Searching crystals of space group I4/mcm for a target linear thermal expansion coefficient at 300 K

Goal: among 13 crystals of space group I4/mcm, one with a linear thermal expansion coefficient at 300 K of 35.24 ×10⁻⁶/K, within 1.00 ×10⁻⁶/K. The linear thermal expansion coefficient at 300 K is calculated per candidate with PBEsol in VASP.

The following table gives the shear modulus of the candidates, taken from earlier calculations.

\begin{tabular}{lr}
\hline
candidate & shear modulus (GPa) \\
\hline
Ti2Fe & 22.86 \\
KInSe2 & 13.70 \\
KHF2 & 14.94 \\
InTlTe2 & 15.67 \\
GaPt3 & 73.18 \\
BaZrO3 & 78.31 \\
Hf2Ge & 100.51 \\
Ta2Si & 115.96 \\
Zr2Fe & 31.87 \\
KAgF4 & 10.45 \\
Hf2Si & 105.65 \\
KBrF4 & 8.80 \\
KInTe2 & 11.73 \\
\hline
\end{tabular}

Among crystals of space group I4/mcm, a higher shear modulus has mostly gone with a smaller linear thermal expansion coefficient at 300 K in earlier results. The search uses this to choose candidates.

We start with BaZrO3 and obtain a linear thermal expansion coefficient at 300 K of 8.94 ×10⁻⁶/K.

We need a higher value and therefore a lower shear modulus. The next candidate, KAgF4 (10.45 GPa), yields 35.33 ×10⁻⁶/K.

This crystal is the one that was looked for, and the search ends.